The question is which of 11 crystals that contain boron reaches a minimum direct gap of 3.629 eV to within 0.200 eV. Candidates are calculated one after another with PBE in FLEUR MaX-R8.1. No relaxation was performed at this stage. The structures had already been relaxed with PBEsol.

Below is the known mean atomic mass of every candidate.

```
candidate,structure,mean atomic mass (u)
LiBO2,I-42d,12
B3Sb2P,P3m1,51
BN,rock salt,12
Al3BN4,P-43m,18
AlBN2,Pmc2_1,16
ScGaB2N4,Amm2,24
ScB3N4,P3m1,17
ScInBN3,P3m1,35
AlB2N3,I-4m2,15
Al2BN3,I-4m2,18
Sc2BN3,Immm,24
```

Within crystals that contain boron, the mean atomic mass and the minimum direct gap have so far tended to move in opposite directions, those with a higher mean atomic mass mostly having a smaller minimum direct gap. This informs the selection. The first candidate is ScGaB2N4, and its minimum direct gap comes out at 2.050 eV. This is too low, so a crystal with a lower mean atomic mass is taken next: AlB2N3, with 15 u. It gives 3.585 eV. This crystal meets the target of 3.629 eV, which concludes the search after two runs.